For Ge2SeS (Pmn2_1), the aim was to find the pressure at which the density came to 4.90 g/cm³, to within 0.03 g/cm³. This was done by calculations with rVV10, using Quantum ESPRESSO. Calculations could be performed at 0, 1.5, 3 and 4.5 GPa, and at these settings alone.

The search began at 0 GPa, where the value came out at 4.52 g/cm³. So far the result had been too low. It is known that pressure raises the density. The search therefore moved to 1.5 GPa, and this gave 4.73 g/cm³. A straight line through the last two runs reached the target at about 2.7 GPa. The nearest available setting was 3 GPa, which gave 4.90 g/cm³. The result was therefore close enough to the target of 4.90 g/cm³, and no further runs were made.